### Finding the pressure that gives BiFeO3 (R3c) the wanted lattice parameter c

Using PBE in Quantum ESPRESSO 7.5, we look for the pressure at which BiFeO3 (R3c) reaches a lattice parameter c of 13.841 Å, allowing 0.030 Å either way. Only a fixed set of settings is available for runs, namely 0, 2, 4 and 8 GPa.

The first run, at 0 GPa, gives 14.021 Å.

So far the result is too high. The physics helps here: pressure usually shortens the lattice parameters. Following that, we go to 2 GPa, which gives 13.861 Å.

That lands within the tolerance, so we are done after two runs.